# The Young's modulus of crystals of space group I4/mmm that contain tantalum: finding a suitable crystal

In this exercise, the Young's modulus of 9 crystals of space group I4/mmm that contain tantalum is calculated candidate by candidate with PBEsol in the unnamed plane-wave code, until one is found at 82.44 GPa within 7.00 GPa. The formation energy of each candidate is known from earlier calculations and is listed in the following table.

```
candidate  formation energy (eV/atom)
TaGa3                         −0.2291
TaAl3                         −0.3216
Ta2CuRu                       −0.0713
Ti2Ta3                         0.0899
Ti2TaW5                       −0.0346
TaNb7                         −0.0053
Ta2CuIr                       −0.2090
TaNb6                         −0.0035
TaNi3                         −0.3866
```

Since earlier results for crystals of space group I4/mmm that contain tantalum show that a higher formation energy mostly accompanies a lower Young's modulus, we let the formation energy guide the choice.

Starting with TaNi3, we obtain 275.46 GPa.

The value lies above the target, which points to a crystal with a higher formation energy. For Ti2Ta3, with 0.0899 eV/atom, the result is 83.14 GPa.

This crystal is therefore the one sought, and the search ends here.